A worked example: the mean nearest-neighbour distance of ZnS (P3m1) as a function of the biaxial strain in the (0001) plane

Suppose we need the mean nearest-neighbour distance of ZnS (P3m1) to be 2.343 Å, to within 0.002 Å. At which biaxial strain in the (0001) plane does that happen? Calculations with PET-OMat-S in UPET 0.3.1 can tell us. Before you choose, check which settings are available. The calculations exist only for -2.4, -1.2, 0, +1.2 and +2.4 %.

Our first try is at 0 %, and it gives 2.358 Å. So far the value is too high. Since stretching a crystal usually moves its atoms apart, the next setting should lie on the side this points to, so we try −2.4 %. It gives 2.328 Å. A straight line through the last two runs reaches the target at about −1.2 %. The nearest available setting is −1.2 %, which gives 2.343 Å. That is within the tolerance of the target, so the search is finished.